Which of these 11 crystals that contain germanium has a band gap of 1.5 eV, within 0.1 eV? We find out by running evGW0@r2SCAN in VASP on one candidate at a time. We take the crystal structures as relaxed beforehand with HSE06, and compute everything here on top of them.

The table gives the mean atomic mass of each candidate, which we know from the start:

| candidate | mean atomic mass (u) |
|---|---|
| Ge3Sn3N8 (Imm2) | 49.0 |
| Ge4Te3Se (Pm) | 94.0 |
| TiNiGe (half-Heusler) | 59.7 |
| Zr2TiGeO8 (Cmm2) | 35.9 |
| SiGeSn2O8 (I-4m2) | 38.8 |
| Ag2GeS3 (Cmc2_1) | 64.1 |
| GePbTe2 (Pm) | 133.8 |
| SiGe (P6_3mc) | 50.4 |
| Ti4NiPt3Ge4 (P-43m) | 93.8 |
| Cd4SiGeO8 (P2/m) | 48.5 |
| SiGe (P-6m2) | 50.4 |

We lean on a trend from earlier results. In crystals that contain germanium, the ones with a higher mean atomic mass mostly show a smaller band gap, and that tells us where to look.

Our first calculation, for Zr2TiGeO8, gives a band gap of 4.3 eV.

That is too high, so we pick a crystal with a higher mean atomic mass: Ge4Te3Se, at 94.0 u, which gives 0.4 eV.

That lands too low. We choose Ag2GeS3, which has a lower mean atomic mass of 64.1 u, and get 1.8 eV.

Since we're above the target, we try Ti4NiPt3Ge4, with its higher mean atomic mass of 93.8 u. It gives 1.1 eV.

So here is where the search ends. The results so far and the rule we follow put the mean atomic mass we want between 64.1 u and 93.8 u, but none of the untried candidates falls in that window. The closest we get is Ag2GeS3's, at 1.8 eV.